Using VASP at the r2SCAN+D4 level, we search for the pressure at which SiC (Pmma) attains a volume per atom of 10.45 Å³, to within 0.03 Å³. The search is restricted to the discrete settings 0, 2, 4 and 8 GPa.

A first run is performed at 0 GPa and gives 10.54 Å³. The result to date is too high. It is established that pressure lowers the volume per atom, so the search continues with 4 GPa, for which a value of 10.34 Å³ is obtained. From a linear estimate through the last two points, the target should lie at roughly 1.8 GPa. At 2 GPa, the closest available setting, we obtain 10.44 Å³. This value meets the target within the tolerance, and no further calculations are required.

For reference, the complete set of runs is given below in order of execution.

| pressure (GPa) | volume per atom (Å³) |
|---|---|
| 0 | 10.54 |
| 4 | 10.34 |
| 2 | 10.44 |